The share of Ta replaced by Nb at which TaB2 (P6/mmm) reaches a given Poisson's ratio

To find the share of Ta replaced by Nb at which TaB2 (P6/mmm) has a Poisson's ratio of 0.2071 (within 0.0008), calculations were run with PET-OMAD-S using UPET. The settings covered by the runs are 0, 33.3, 66.7 and 100 %. No other settings can be checked with this data.

Starting at 0 %, the calculation gives 0.2232. The first run used a setting at one end of the available range, and its value came out too high. Only settings on one side of it remain, so the next run uses 33.3 %. It gives 0.2141. From a straight line through the last two points, the target lies at about 59 %. The run at 66.7 %, which is closest to that, gives 0.2092. That moved toward the target without reaching it. Going further, to 100 %, gives 0.2068. The result is within the tolerance, so the search stops here.